The question is which pressure gives Na3InF6 (Fm-3m) a minimum direct gap of 5.937 eV, to within 0.030 eV. I answered it with r2SCAN calculations in GPAW. All structures had been relaxed with PBEsol before these runs. Runs are only available at 0, 5, 10 and 20 GPa.

Starting at 0 GPa: 5.717 eV.

Since the starting run used an extreme setting and fell short, everything left lies on one side of it. 5 GPa is next and gives 5.925 eV.

This is within the tolerance, and the search is done.